A worked example: biaxial strain in the (0001) plane and the volume per atom of AlInP2 (P3m1)

For AlInP2 (P3m1), we look for the biaxial strain in the (0001) plane that gives a volume per atom of 22.563 Å³ (within 0.050 Å³). Calculations with PBEsol in Quantum ESPRESSO 7.5 will tell us. The answer must come from the settings we can actually run. Those are -1.6, -0.8, 0, +0.8 and +1.6 %, and only those.

Our starting point is -1.6 %. There the value is 22.278 Å³. Physics tells us that stretching a crystal usually gives it more volume. The value is too low, so we step to 0 %. The result is 22.808 Å³.

A linear estimate from the last two runs puts the target near -0.74 %. We take the closest setting we have, -0.8 %. The result is 22.542 Å³. That is within the tolerance, so the search ends.

All runs are collected in the following table. They appear in the order in which they were done.

\begin{tabular}{lr}
\hline
strain (\%) & volume per atom (Å³) \\
\hline
-1.6 & 22.278 \\
0 & 22.808 \\
-0.8 & 22.542 \\
\hline
\end{tabular}